The aim is to find the biaxial strain in the (001) plane at which Ba3ZrTi2O9 (Amm2) has a density of 6.06 g/cm³, to within 0.01 g/cm³. Each run uses r2SCAN+D3(BJ)-ATM in the unnamed plane-wave code. Runs can be performed at -1, 0, +1 and +2 % and at no other settings.

The first run, at 0 %, gives 6.15 g/cm³. It is established that stretching a crystal usually lowers its density. With the value so far too high, the search continues at +2 %. The result is 5.97 g/cm³.

A straight line through the last two runs reaches the target at about +1.0 %. The nearest available setting is +1 %, which gives 6.06 g/cm³. The target was 6.06 g/cm³. This result is within the tolerance, so no further run is needed.

For reference, the runs are tabulated below in the sequence in which they were carried out.

| strain (%) | density (g/cm³) |
|---|---|
| 0 | 6.15 |
| 2 | 5.97 |
| 1 | 6.06 |